For SiGe5N8 (I-4), we search for the biaxial strain in the (001) plane that gives a minimum direct gap of 2.978 eV within 0.020 eV, calculating each setting with r2SCAN in the unnamed plane-wave code. Keep in mind that calculations are available only at -1, 0, +1 and +2 %, so the answer has to be one of these settings.

The calculation at 0 % comes out at 2.862 eV.
The result falls short of the target. A second point is needed to see the trend, and at -1 % we find 2.979 eV.
This is within the tolerance, so the search stops here.